We want a crystal among 10 crystals that contain chlorine whose elastic constant C12 is 22.3 GPa to within 1.0 GPa. Each candidate is calculated separately with PET-OMAD-S in UPET.

From earlier calculations, the candidates have the following formation energies:

| candidate | formation energy (eV/atom) |
|---|---|
| Pb4CCl4 (I4/mmm) | -0.257 |
| Na5ICl4 (P4/mmm) | -1.560 |
| MgTlCl3 (P6_3/mmc) | -1.531 |
| RbLaAsCl (R3m) | -1.452 |
| LaH2Cl (P6/mmm) | -1.039 |
| Cs2AlCuCl6 (P-3m1) | -1.583 |
| RbCl (rock salt) | -1.975 |
| YH2Cl (P6/mmm) | -1.142 |
| ScH2Cl (P6/mmm) | -1.040 |
| LaCl3 (P6_3/m) | -2.008 |

In earlier results on crystals that contain chlorine, the elastic constant C12 was mostly higher for those with a higher formation energy. This trend guides the choice.

LaCl3 is calculated first and gives 8.9 GPa.

To raise the value, the next choice has a higher formation energy: Cs2AlCuCl6, with -1.583 eV/atom, giving 11.3 GPa.

This is too low, so the next candidate has a higher formation energy: YH2Cl, at -1.142 eV/atom. It gives 21.8 GPa.

That matches the target of 22.3 GPa, and the search among the crystals stops here.